### Which of the crystals with the half-Heusler structure that contain silicon has the required maximum atomic spin moment?

Which of 9 crystals with the half-Heusler structure that contain silicon has a maximum atomic spin moment of 0.43 μB, to within 0.10 μB? The maximum atomic spin moment is calculated with PBE in GPAW 26.7.0, one candidate at a time. The following table lists the density of states near the Fermi level of the candidates, as found in earlier calculations.

| candidate | DOS within 0.2 eV of the Fermi level (states/eV per atom) |
|---|---|
| MnPtSi | 0.43 |
| MnAgSi | 0.24 |
| HfCoSi | 1.38 |
| CoNiSi | 1.51 |
| MnAuSi | 0.21 |
| VPtSi | 0.81 |
| PdMoSi | 0.72 |
| MnHgSi | 0.50 |
| VNiSi | 1.32 |

For crystals with the half-Heusler structure that contain silicon, earlier results indicate that the maximum atomic spin moment is mostly smaller where the density of states near the Fermi level is higher. We let this steer the search.

Take VPtSi first. Its calculated maximum atomic spin moment is 1.01 μB. The result is above the target. The next candidate should have a higher density of states near the Fermi level, and VNiSi, at 1.32 states/eV per atom, gives 0.79 μB. To bring the value down, we move to HfCoSi, whose density of states near the Fermi level of 1.38 states/eV per atom is higher. Its result is 0.40 μB. This crystal is therefore the one we wanted, found after three runs.